Search among crystals of space group P6_3/mmc for a target longitudinal speed of sound

The task is to find, among 12 crystals of space group P6_3/mmc, one with a longitudinal speed of sound of 3.54 km/s within 0.20 km/s. The longitudinal speed of sound is calculated with SevenNet-0 in SevenNet 0.13.0, candidate by candidate.

The mean atomic mass is available for all candidates:

| candidate | mean atomic mass (u) |
|---|---|
| ScAlCd4O7 | 48.7 |
| Ti2Mo2SiC3 | 44.0 |
| TiNi2Sb | 71.8 |
| Mn2Mo | 68.6 |
| GaBiO3 | 65.3 |
| Sc2Zn2O5 | 33.4 |
| Zn2In2O5 | 48.9 |
| Zn2Al2O5 | 29.4 |
| Zn2Ga2O5 | 38.9 |
| Cu2AuSn3 | 113.4 |
| Ti3Al3C5 | 25.9 |
| KLaO2 | 52.5 |

In earlier results for crystals of space group P6_3/mmc, the longitudinal speed of sound is mostly lower where the mean atomic mass is higher. This is used to pick candidates. The first calculation, for Ti2Mo2SiC3, gives 6.87 km/s. Since the value is too high, we pick Cu2AuSn3, whose mean atomic mass is higher at 113.4 u. The result is 3.28 km/s. Too low. We move to a lower mean atomic mass and take TiNi2Sb (71.8 u), which gives 4.57 km/s. The search has ended without a match. The results so far and the search rule put the wanted mean atomic mass between 71.8 u and 113.4 u, but no untried candidate falls in that range. The closest result came from Cu2AuSn3, with 3.28 km/s.